We want the biaxial strain in the (001) plane at which Ga3AlN4 (Pm) has a minimum direct gap of 3.577 eV, to within 0.020 eV. To find it we run HSE06@PBE in GPAW 26.7.0 at several settings. Keep in mind that the geometries were taken from a PBEsol relaxation done beforehand. Only -1, 0, +1 and +2 % are available as settings for a run.

A first calculation at 0 % yields 3.744 eV. Above target. To learn which way the value moves, we run at -1 % as well and obtain 3.834 eV. The linear estimate from the two latest results is about +1.9 %. At +2 %, the nearest available setting, the result is 3.366 eV. Fitting a straight line to the last two runs gives an estimate of about +0.6 %. We take +1 %, as close as we can get, and obtain 3.566 eV. This is within the tolerance, and the search is complete after four runs.